## A wanted surface energy among films with (10-10) faces

Here 11 films with (10-10) faces are searched for a surface energy of 0.6 J/m², within 0.1 J/m². PET-OMat-S runs in UPET take them one after another.

Earlier calculations give the mean nearest-neighbour distance of each candidate:

```
candidate,crystal structure,film,mean nearest-neighbour distance (Å)
Ni3Mo2P(10-10),P6_3/mmc,12.2 Å,2.398
AlCu(10-10),R-3m,7.1 Å,2.495
NiPdSi(10-10),P-62m,5.3 Å,2.336
TaCr2(10-10),P6_3/mmc,12.6 Å,2.512
TiCrS2(10-10),P-3m1,5.9 Å,2.410
Na3P(10-10),P6_3/mmc,8.5 Å,2.704
Na3LiI4(10-10),R-3m,3.9 Å,2.866
PdPtSi(10-10),P-62m,5.6 Å,2.414
Pt2Si(10-10),P-62m,16.9 Å,2.428
LiNbS2(10-10),P6_3/mmc,11.5 Å,2.478
TaVC2(10-10),R-3m,4.4 Å,2.025
```

The choice rests on earlier results for films with (10-10) faces. There, the surface energy is mostly lower where the mean nearest-neighbour distance is larger.

To begin, TaVC2(10-10) was calculated. It gives 3.2 J/m². Too high. A crystal with a larger mean nearest-neighbour distance comes next: TaCr2(10-10), at 2.512 Å. It gives 3.1 J/m². The last result is above the target, so the search moves to a larger mean nearest-neighbour distance. Na3LiI4(10-10), with 2.866 Å, gives 0.2 J/m². Too low. A crystal with a smaller mean nearest-neighbour distance comes next: Na3P(10-10), at 2.704 Å. It gives 0.7 J/m². That matches 0.6 J/m² within the tolerance, so this is the crystal.